Calculations with PBE, carried out in the unnamed code, are used to find the share of In replaced by Al that brings the formation energy of In6As5P (Cm) to -0.4654 eV/atom, within 0.0100 eV/atom. Of all possible settings, only 0, 33.3, 66.7, 83.3 and 100 % are covered by calculations.

The first run, at 33.3 %, gives -0.3239 eV/atom.

The result exceeds the target. To find the direction, a second run follows at 0 % and yields -0.2387 eV/atom.

A straight line through the last two runs reaches the target at about 89 %. The nearest available setting is 83.3 %, which gives -0.4594 eV/atom.

The search is complete after three runs, since the result lies within the tolerance.